Searching among crystals of space group C2/c for a chosen minimum direct gap

The question here is which of 10 crystals of space group C2/c has a minimum direct gap of 3.4 eV, within 0.1 eV. The minimum direct gap is calculated with r2SCAN in the unnamed code, one candidate at a time.

Earlier calculations give the formation energy for every candidate, as listed in the following table.

| candidate | formation energy (eV/atom) |
|---|---|
| Nb2S5 | -0.8991 |
| NaBiO2 | -1.4770 |
| MgH2SO5 | -1.8017 |
| Ge3TeSe2 | -0.0717 |
| NaMgAlSe3 | -1.0724 |
| NaMgAlO3 | -2.5149 |
| KAgSiO3 | -1.9450 |
| YNbO4 | -3.4703 |
| Sr3Si2As4 | -1.0111 |
| YScGaN3 | -1.3132 |

Earlier results for crystals of space group C2/c show that those with a higher formation energy mostly have a smaller minimum direct gap. This guides the choice of the next candidate.

The first candidate is YScGaN3, and its minimum direct gap comes out as 1.5 eV. Being below the target, this points to a lower formation energy, so we try KAgSiO3 at -1.9450 eV/atom. It yields 2.1 eV. A straight line through the last two results puts the target at a formation energy of about -3.3139 eV/atom. Of the remaining candidates, YNbO4 comes nearest with -3.4703 eV/atom, and it gives 4.3 eV. From a linear estimate based on the last two candidates, a formation energy of about -2.8463 eV/atom should meet the target. The nearest remaining crystal is NaMgAlO3, with -2.5149 eV/atom, and its result is 3.4 eV. That settles the search: this crystal is the one that was looked for.